The aim is to find the strain along [001] under uniaxial stress at which the volume per atom of CuSbS2 (Pnma) reaches 20.59 Å³, within 0.01 Å³. This is determined by calculations with r2SCAN+rVV10 in the unnamed code. Calculations are available only at the following settings: -1, -0.5, 0, +0.5 and +1 %.

An initial calculation at 0 % yields 20.54 Å³.

At this stage the result is too low. It is known that stretching a crystal usually gives it more volume. The search therefore moves to +0.5 %, where the calculated value is 20.59 Å³. This value agrees with the target of 20.59 Å³ within the tolerance, so no further run is required.